Finding a target band gap among crystals that contain aluminium

This search looked among 9 crystals that contain aluminium for one with a band gap of 1.3 eV, within 0.1 eV. Candidates were calculated one after another using vdW-DF-cx in Quantum ESPRESSO 7.5. Before these calculations, all structures were relaxed with PBEsol. The following table lists the mean atomic mass of each candidate, which was known before any calculation.

\begin{tabular}{lrr}
\hline
candidate & structure & mean atomic mass (u) \\
\hline
ScAlTe2H2 & Pmm2 & 54.9 \\
AlIn3Bi2P2 & R3m & 106.4 \\
YSc2AlN4 & Cm & 32.7 \\
AlIn2BP4 & Cm & 48.9 \\
AlNiCu2 & R-3m & 53.2 \\
Al2GaBN4 & Pmm2 & 23.8 \\
Al2GaSbAs2 & Imm2 & 65.9 \\
AlIn3Sb2P2 & R3m & 84.6 \\
AlIn3SbN3 & Pmm2 & 66.9 \\
\hline
\end{tabular}

Candidates were chosen using a trend seen in earlier results for crystals that contain aluminium, where a higher mean atomic mass mostly came with a smaller band gap.

First, AlIn3Bi2P2 was calculated, giving 0.0 eV. The result was below the target, and the next candidate was chosen with a lower mean atomic mass. This was AlIn3SbN3 (66.9 u), which gave 0.0 eV. The value fell short of the target, so the search moved to a lower mean atomic mass, taking YSc2AlN4 (32.7 u). It gave 0.4 eV. Being too low, this pointed to a crystal with a lower mean atomic mass. The choice was Al2GaBN4, with 23.8 u, and it gave 2.7 eV. The search closed without a result. From the values obtained and the rule that guided the choice of candidates, the mean atomic mass sought lay between 23.8 u and 32.7 u. Of the candidates still untried, none fell between these limits. Among the crystals computed, YSc2AlN4 was closest, at 0.4 eV.